The question is at which strain along [001] under uniaxial stress the band gap of HfO2 (P4_2/nmc) reaches 6.45 eV, within 0.01 eV. Calculations with HSE06 in VASP 6.6.1 provide the answer. Calculations are available only at 0, +1.5, +3 and +4.5 %, so the search is confined to these settings.

The value obtained at 0 %, the starting point, is 6.36 eV. With the first run placed at one end of the range of settings and its result too low, the remaining candidates all lay on one side, and the following run, at +3 %, gave 6.41 eV.

Drawing a straight line through the last two points suggests a setting of about +5.4 %. The calculation at +4.5 %, the nearest possible value, gives 6.45 eV. The target is thus reached at +4.5 %, where the calculation gives 6.45 eV.